# Which biaxial strain in the (001) plane brings the strain normal to the plane of Sc2GeTe2Se2 (I-4m2) to a set value?

The task is to find the biaxial strain in the (001) plane at which Sc2GeTe2Se2 (I-4m2) has a strain normal to the plane of 0.553 %, within 0.060 %. Calculations with r2SCAN in VASP 6.6.1 provide the answer. You can run the calculation only at -2, -1, +1 and +2 %.

The first run, at +2 %, gives -0.589 %. So far the result is too low. We know that a crystal that is stretched in a plane usually gets thinner across it. This tells us which side to search, and the next run uses +1 %, which gives -0.299 %.

A linear estimate from the last two runs points to about -1.9 %. You take the closest setting, -2 %, and get 0.592 %. That meets the target within the tolerance. The search ends here, after three runs.